Our question is simple to state: what share of Sn replaced by Ti brings the band gap of SnO2 (Pa-3) to 1.436 eV, to within 0.030 eV? Calculations with PBEsol in VASP will tell us. Runs are available at 25, 50, 75 and 100 % and at no other settings.

Our starting point is 75 %, which gives 1.660 eV. Since the value is too high and one run gives no direction, we probe at 25 %. This gives 1.980 eV.

The last step took us further from the target, so we try 100 %, on the other side. It gives 1.424 eV. That result is close enough to 1.436 eV, and we can stop. An interpolation between the runs puts the exact target of 1.436 eV at about 98.7 %.